**Searching among crystals that contain oxygen for a chosen volume per atom**

Calculations with MACE-MPA-0 in MACE 0.3.16, made one candidate at a time, are used to find which of 10 crystals that contain oxygen reaches a volume per atom of 13.189 Å³, within 0.200 Å³. The table below gives the mean atomic mass, already known, for each of the candidates.

```
candidate,structure,mean atomic mass (u)
NaLiAl2O4,C222_1,18.5
Ba3Zr2SnO9,Cmmm,57.1
Ti2CoO4,spinel,31.2
LiTaO3,C2/c,47.2
BaMgIrO4,I4mm,59.7
Sr2HfPbO6,C2/m,65.7
Rb4SiO4,P-1,48.2
Sr2HfTiO6,P4/mcc,49.8
MnAl3O6,R3,23.2
HfTi2GeO8,P2,39.6
```

For crystals that contain oxygen, past results indicate that the mean atomic mass and the volume per atom tend to rise together. A higher mean atomic mass therefore points to a larger volume per atom, which informs the next choice.

We start with MnAl3O6, which gives 9.164 Å³. The result falls short, pointing to a crystal with a higher mean atomic mass. We take LiTaO3, at 47.2 u, and obtain 12.489 Å³. A linear estimate from the two latest results places the target at about 52.3 u in mean atomic mass. Sr2HfTiO6, at 49.8 u, is the closest remaining candidate, giving 13.093 Å³. With that result, the search has found its crystal, after three runs.